Sought: a crystal, out of 13 films that contain zirconium, whose density of states near the Fermi level is within 0.030 states/eV per atom of 0.991 states/eV per atom. Method: PBEsol. Program: the unnamed code. One candidate per run.

The candidates and their mean nearest-neighbour distance, taken from earlier calculations:

| candidate | crystal structure | film | mean nearest-neighbour distance (Å) |
|---|---|---|---|
| ZrHf4C5(100) | C2/m | 9.4 Å | 2.1861 |
| ZrTi2NbN4(11-20) | R3m | 6.1 Å | 2.0284 |
| Zr2Hf5B14(10-11) | – | 15 Å, Zr at the surface | 2.0083 |
| ZrCo6Si6(10-11) | P6/mmm | 7.3 Å | 2.3228 |
| Zr2Sb(100) | I4/mmm | 4.1 Å | 2.9089 |
| ZrNb3C4(11-20) | R-3m | 6.4 Å | 2.1208 |
| ZrNi4As2(001) | P4_2/mnm | 9.3 Å | 2.3707 |
| ZrTaC2(010) | C2/m | 6.4 Å | 2.1330 |
| ZrTa4C5(100) | C2/m | 9.1 Å | 2.1058 |
| ZrHfCu(100) | I4mm | 9.5 Å | 2.7494 |
| Zr2SiC(010) | Pmc2_1 | 10.1 Å | 2.3290 |
| ZrTaNb2N4(11-20) | P3m1 | 7.5 Å | 2.0988 |
| ZrN(001) | rock salt | 13.7 Å | 2.2235 |

The selection uses a trend seen in earlier results for films that contain zirconium: a larger mean nearest-neighbour distance mostly comes with a higher density of states near the Fermi level.

ZrN(001) is taken first. Result: 0.298 states/eV per atom.

The result is too low. Zr2Sb(100), with a larger mean nearest-neighbour distance of 2.9089 Å, follows and gives 1.262 states/eV per atom.

From the last two results, a linear estimate places the target at a mean nearest-neighbour distance of about 2.7162 Å. The candidate nearest to this is ZrHfCu(100), with a mean nearest-neighbour distance of 2.7494 Å. It gives 0.970 states/eV per atom.

This is within the tolerance of the target, so this crystal is the one sought.